# Finding a target lattice parameter a for LuYO3 (R32) by varying the share of O replaced by S

Using PBE in CP2K 2026.2, we calculate the lattice parameter a of LuYO3 (R32) at several settings of the share of O replaced by S, looking for the one that gives 6.628 Å within 0.050 Å. Runs are available at 0, 16.7, 50, 83.3 and 100 % and at no other settings.

To begin, we try 100 %. The result is 6.824 Å.

The value from the first run, made at the end of the range, is too high. The remaining settings all lie on one side, so 83.3 % comes next. It yields 6.617 Å.

This result is close enough to the target, so the search stops after two runs.